# Search over biaxial strain in the (010) plane for a target volume per atom of ZnSnS2 (Pm)

Which biaxial strain in the (010) plane gives ZnSnS2 (Pm) a volume per atom of 24.210 Å³, within 0.080 Å³? Runs with rev-vdW-DF2 in VASP settle it. Runs can be done only at -4.5, -3, -1.5 and 0 %.

A first calculation at 0 % yields 24.790 Å³. The value so far is too high. Since stretching a crystal usually gives it more volume, the next setting is −1.5 %, which gives 24.220 Å³. After two runs, the search ends at −1.5 % with 24.220 Å³, which meets the target of 24.210 Å³.